At which strain along [010] under uniaxial stress does TiTa2VC4 (C2/m) have a density of 10.22 g/cm³, to within 0.01 g/cm³? We address this with PBE calculations in CP2K. Only the settings -2.4, -1.2, 0, +1.2 and +2.4 % were available for the runs.

The starting point is −2.4 %. It gives 10.29 g/cm³. The value obtained so far is too high. Since stretching a crystal usually lowers its density, the search moves to 0 %. This run gives 10.16 g/cm³.

By a linear estimate, the target lies at roughly −1.1 %. The run is made at −1.2 %, the nearest available setting. It returns 10.22 g/cm³. The result falls within the tolerance. In total, the search took three runs.

Each run mentioned so far appears in the table below. Rows follow the order in which the runs were made.

```
strain (%)  density (g/cm³)
−2.4                  10.29
0                     10.16
−1.2                  10.22
```